The search described below seeks the strain along [11-20] under uniaxial stress at which AlAs (wurtzite) has a volume per atom of 22.806 Å³, within 0.020 Å³, with every run done with PET-MAD-S 1.6 in UPET 0.3.1. Runs are available at -3.6, -2.4, -1.2 and 0 % and at no other settings, which means the setting in question can only be one of these.

The search begins at 0 %, where the result is 22.946 Å³. It is known that stretching a crystal usually gives it more volume. With the current value too high, this pointed the search toward −2.4 %, and the run there gave 22.645 Å³. Drawing a straight line through the two most recent points puts the target at roughly −1.1 %, and the run at −1.2 %, the nearest available setting, yields 22.800 Å³. That is close enough to 22.806 Å³ to fall within the tolerance, and no further runs were needed.